Our question concerns InP (zinc blende): which pressure yields a minimum direct gap of 1.197 eV within 0.010 eV? We proceed by running r2SCAN calculations in VASP 6.6.1. Calculations are available only at 0, 1, 2 and 3 GPa, so the answer has to be one of these settings.

The search opens with a run at 0 GPa, which gives 1.038 eV. 1 GPa comes next, because the first run sat at an extreme of the range and fell short. It gives 1.121 eV. A linear estimate based on the last two results gives about 1.9 GPa. The closest setting available is 2 GPa, and there the result is 1.199 eV. This is within the tolerance, so the search ends here.